### Tuning the volume per atom of CsCl (CsCl type) by share of Cl replaced by I

We look for the share of Cl replaced by I that brings the volume per atom of CsCl (CsCl type) to 42.3 Å³, to within 0.6 Å³, calculating with PBEsol in VASP. Only the settings 0, 25, 50, 75 and 100 % were available for the calculations.

The search begins at 25 %, with a result of 37.5 Å³. Since the value is too low and one run leaves the direction open, we add a run at 75 %, giving 43.5 Å³. The runs at 25 % and 75 % lie on either side of the target, so we go to 50 % between them, which gives 40.7 Å³. Between the neighbouring settings 50 % and 75 %, the result passes from one side of 42.3 Å³ to the other, yet neither value is within the tolerance. We therefore keep 75 %, which gives 43.5 Å³. A straight line through the two results suggests that the target would be met at about 64 %.